**Exercise: setting the density of NbAlCo (Amm2) by changing the strain along [010] under uniaxial stress**

At which strain along [010] under uniaxial stress does the density of NbAlCo (Amm2) reach 7.222 g/cm³, within 0.004 g/cm³? We answer this with PBEsol calculations in VASP. In this exercise, calculations are limited to -1, -0.5, 0, +0.5 and +1 %.

The first run, at 0 %, gives 7.240 g/cm³.
We move to +1 %, since the value so far is too high and stretching a crystal usually lowers its density. This run gives 7.200 g/cm³.
A linear estimate based on the last two runs points to about +0.45 %. We take the nearest available setting, +0.5 %, which gives 7.220 g/cm³.
That meets the target of 7.222 g/cm³ within the tolerance, and the search ends.